Pressure at which Sc2PBr (P4/mmm) attains the wanted lattice parameter a

For Sc2PBr (P4/mmm), the pressure giving a lattice parameter a of 4.594 Å within 0.007 Å is located with PBEsol calculations in VASP. Only 0, 4, 8 and 12 GPa are supported as settings for new runs.

Starting at 0 GPa, the result is 4.698 Å.

It is known that pressure usually shortens the lattice parameters. With the current value too high, 8 GPa was therefore chosen next, and 4.594 Å was obtained. This result lies within the tolerance of the target value, so no further runs were made.